### Finding a crystal with a wanted minimum direct gap among crystals that contain gallium

The question is which of 11 crystals that contain gallium has a minimum direct gap of 4.2 eV, within 0.1 eV. We calculate the minimum direct gap with evGW0@r2SCAN in VASP 6.6.1, one candidate at a time. Before these calculations, the structures had already been relaxed with HSE06.

To guide the choice, the table gives the mean atomic mass of every candidate, which we already have.

| candidate | structure | mean atomic mass (u) |
|---|---|---|
| GaBAsP | Pmm2 | 46.6 |
| SrGaSiH | P3m1 | 46.6 |
| GaInAsP | Pmm2 | 72.6 |
| Ga2BAs2P | Imm2 | 55.2 |
| GaAlAs2 | P3m1 | 61.6 |
| Ga2TeSe | Ima2 | 86.5 |
| Sc3Al4GaN8 | Cm | 26.5 |
| AlGa2N3 | P3m1 | 34.7 |
| Ga2Ag2TeSe3 | C2 | 90.0 |
| AlGa4InN6 | Cmmm | 42.1 |
| ScGaB2O6 | R-3 | 23.2 |

A useful guide comes from earlier results for crystals that contain gallium: where the mean atomic mass is higher, the minimum direct gap is mostly smaller. We started with Ga2BAs2P, which gives 1.4 eV. This falls short of the target. A candidate with a lower mean atomic mass is needed, and Sc3Al4GaN8, with a mean atomic mass of 26.5 u, gives 4.7 eV. The last two results define a straight line that reaches the target at a mean atomic mass of about 30.8 u. Among those left, AlGa2N3 is closest (34.7 u), and its result is 4.2 eV. This is within the tolerance, so this crystal is the one sought.